Selection by minimum optical phonon frequency within crystals of space group R-3m

Among 11 crystals of space group R-3m, a crystal is sought whose minimum optical phonon frequency lies within 4.00 cm⁻¹ of 162.04 cm⁻¹. The minimum optical phonon frequency is obtained candidate by candidate from LDA calculations in SIESTA 5.4.2. Each candidate's mean atomic mass, known beforehand, is given in the following table.

```
candidate   mean atomic mass (u)
HgSnS2                     95.86
MgSn                       71.51
TaTe2                     145.38
CoPdMo2Si2                 68.90
SrSi2                      47.93
Sc2CN                      28.98
TlBiTe2                   167.14
CaZrN2                     39.83
SrZrN2                     51.71
In2CN                      63.91
BaZrN2                     64.14
```

The choice among the candidates draws on earlier results for crystals of space group R-3m, in which those with a higher mean atomic mass mostly have a lower minimum optical phonon frequency.

1. The first candidate is CoPdMo2Si2, whose minimum optical phonon frequency comes out as 128.49 cm⁻¹.
2. As the value is too low, the search moved to a lower mean atomic mass, taking CaZrN2 (39.83 u). The outcome was 153.21 cm⁻¹.
3. A linear estimate from the last two results suggests a mean atomic mass of roughly 29.45 u. The closest remaining candidate is Sc2CN, with 28.98 u, whose calculation yielded 233.60 cm⁻¹.

The search now ends without a result. According to the results so far and the rule that directed the search, a mean atomic mass between 28.98 u and 39.83 u would be needed. None of the candidates not yet tried has a value in that range. The closest result belongs to CaZrN2, with 153.21 cm⁻¹.